Calculations with LDA in CP2K 2026.2 determine the strain along [100] under uniaxial stress at which Hg6Si2O7 (C2/m) has a band gap of 1.081 eV, to within 0.010 eV. The crystal structures were relaxed beforehand with PBE+D3(BJ). The available settings are limited to -1.6, -0.8, 0, +0.8 and +1.6 %.

First run, at 0 %: 1.204 eV.

The value is too high, and one run does not show the direction. A second run at +0.8 % gives 1.145 eV.

A straight line through the last two runs reaches the target at about +1.67 %. The nearest available setting, +1.6 %, gives 1.077 eV.

The target was 1.081 eV. This result is within tolerance, and the search stops here.